For CdTe (zinc blende), we vary the uniaxial strain along z and calculate the energy above the undeformed crystal with r2SCAN in the unnamed plane-wave code until it meets 3.5 meV/atom, within 0.2 meV/atom. We can run calculations only at +0.5, +1, +1.5, +2, +2.5 and +3 %.

The first run, at +1 %, gives 0.6 meV/atom. The current result is too low, and the energy rises as the crystal is deformed further. The next run therefore uses +2 % and yields 2.3 meV/atom. The result moves toward the target but falls short, so we continue to +3 % and obtain 5.0 meV/atom. Since the runs at +2 % and +3 % bracket the target, we try +2.5 % in between and obtain 3.5 meV/atom. The target of 3.5 meV/atom is met within the tolerance, so no further run is needed.